# The net spin moment per atom of crystals of space group P4/mmm that contain nitrogen and the search for a target value

We search 8 crystals of space group P4/mmm that contain nitrogen for a net spin moment per atom of 0.88 μB, within 0.03 μB, and calculate the net spin moment per atom for one candidate at a time with LDA in VASP 6.6.1.

The following table shows the density of states near the Fermi level of the candidates, which earlier calculations provide.

```
candidate,DOS within 0.2 eV of the Fermi level (states/eV per atom)
NaMn6ZnN2,0.983
TiCrCN,0.824
ZrCrN2,0.392
Mn6ZnAgN2,1.010
Mn2CrAlN,1.004
Mn2CrGaN,1.001
VMoN2,0.805
ZrVN2,0.731
```

Earlier results show a trend for crystals of space group P4/mmm that contain nitrogen. When their density of states near the Fermi level is higher, their net spin moment per atom is mostly larger as well, so I let this guide the choice.

The first candidate is VMoN2, and its net spin moment per atom is 0.00 μB. To raise the result, we look for a crystal with a higher density of states near the Fermi level. Mn6ZnAgN2, at 1.010 states/eV per atom, gives 0.87 μB. We reach the target with Mn6ZnAgN2, which gives 0.87 μB, after two runs in total.